# Searching elemental crystals for a crystal with a target elastic constant C44

Goal: an elastic constant C44 of 84 GPa (tolerance 3 GPa) among 10 elemental crystals. Method: optB86b-vdW in VASP, one candidate per run.

I start from the volume per atom of the candidates, which earlier calculations have already determined. The values are listed below.

| candidate | structure | volume per atom (Å³) |
|---|---|---|
| Cu | fcc | 11.7 |
| In | bcc | 26.8 |
| Au | bcc | 17.5 |
| Ti | bcc | 16.7 |
| Na | bcc | 36.5 |
| Nb | bcc | 18.0 |
| Sn | diamond | 35.9 |
| Ge | diamond | 23.9 |
| Ge | P6_3/mmc | 23.9 |
| Ru | hcp | 13.5 |

For elemental crystals, earlier results show that a larger volume per atom mostly goes with a lower elastic constant C44, and I choose the next candidate on that basis.

I began with Ti, whose elastic constant C44 I calculated as 38 GPa. To bring the value up, I picked Cu, with a smaller volume per atom (11.7 Å³), and got 83 GPa. This crystal is the one I was looking for.